Suppose we want the band gap of CdCl2 (single layer) to be 3.95 eV, give or take 0.01 eV. What strain along the line at right angles to a shortest lattice vector under uniaxial stress is needed? Calculations with PBEsol, using VASP 6.6.1, will tell us. We are limited to a fixed set of settings here, namely 0, +1, +2 and +3 %, so no other values can be chosen.

We begin at 0 %, which gives 3.98 eV.

Our first run sat at one end of the range of settings, and the value it gave was too high. The only way forward is towards the other end, so we try +2 % next and obtain 3.92 eV.

The last two runs define a straight line, which crosses the target near +1.0 %. The closest setting on offer is +1 %. It gives 3.95 eV.

This is near enough to 3.95 eV, so we stop after three runs.